The strain normal to the plane of NaSr2LaTi4O12 (P-42m) is to be brought to 1.17 %, within 0.10 %. The required biaxial strain in the (001) plane is found by runs with r2SCAN+D3(BJ), done in the unnamed code. No settings other than -1.6, -0.8, +0.8 and +1.6 % can be used for the runs.

First, -0.8 % is tried. It gives 0.58 %.

The present value is too low. The side to search is set by a known relation: a crystal that is stretched in a plane usually gets thinner across it. Accordingly -1.6 % is used. It yields 1.19 %.

This is within the tolerance, and the search ends.

For exactly 1.17 %, about -1.574 % would be needed. This is found by interpolation between the runs.